## Search over pressure for a target lattice parameter b of LiV4BiO12 (P-1)

This search looked for the pressure that brought the lattice parameter b of LiV4BiO12 (P-1) to 6.65 Å, within 0.02 Å, using CHGNet 0.3.0+D3(BJ) calculations in the chgnet package. The settings open to the runs were limited to 0, 2.5, 5, 7.5 and 10 GPa.

At 0 GPa, the first result was 6.83 Å. The last value was too high. The next setting, 5 GPa, was taken from the side indicated by the fact that pressure usually shortens the lattice parameters, and the run gave 6.50 Å. The straight line through the two latest points met the target at about 2.7 GPa. At 2.5 GPa, the nearest available setting, the result was 6.66 Å. That value was close enough to 6.65 Å, and the search stopped there, having taken three runs.

The following table records every run described above, in order of execution.

| pressure (GPa) | b (Å) |
|---|---|
| 0 | 6.83 |
| 5 | 6.50 |
| 2.5 | 6.66 |